At which biaxial strain in the (0001) plane does the strain normal to the plane of TaSiC2 (P3m1) reach 0.749 %, within 0.100 %? We answer this with PET-MAD-S 1.6 calculations in UPET 0.3.1. Only the settings -1.6, -0.8, +0.8 and +1.6 % are available for runs.

Starting at -1.6 %, the result is 1.438 %. The value so far is too high. Since a crystal that is stretched in a plane usually gets thinner across it, the next setting is +0.8 %, which gives -0.738 %. The last two runs, joined by a straight line, point to about -0.84 %. The closest setting we can use is -0.8 %, giving 0.732 %. This meets the target of 0.749 % within tolerance, and the search ends after three runs in total.